## Matching a wanted minimum direct gap among crystals of space group Cm

The task: find, among 14 crystals of space group Cm, a crystal whose minimum direct gap comes within 0.10 eV of 1.21 eV. VASP computes one candidate after the other with PBEsol.

Earlier work has calculated the volume per atom for all candidates. The table lists them.

\begin{tabular}{lr}
\hline
candidate & volume per atom (Å³) \\
\hline
Al5GaP3N3 & 14.805 \\
Al5In2Sb5P2 & 27.719 \\
Sc2Cd3SnO8 & 13.833 \\
Si2Sn & 24.332 \\
MgZnCd2S4 & 22.785 \\
Si3GeO8 & 9.111 \\
MgZn5O6 & 11.857 \\
ZnCd5SeS5 & 24.338 \\
InB2PN2 & 14.987 \\
Al3GaSe6 & 21.881 \\
K2BrClO6 & 16.443 \\
Sc2SiSnO7 & 12.869 \\
AlGaInSb3 & 30.716 \\
Al2GaP2N & 16.494 \\
\hline
\end{tabular}

In earlier results for crystals of space group Cm, candidates whose volume per atom is larger mostly have a minimum direct gap that is smaller. This guides which one the search tries. The search starts with InB2PN2. Its minimum direct gap is 0.85 eV. That is too low, so we pick a crystal with a smaller volume per atom: Sc2Cd3SnO8, with 13.833 Å³. It gives 1.20 eV. With that, the search finds its crystal and ends.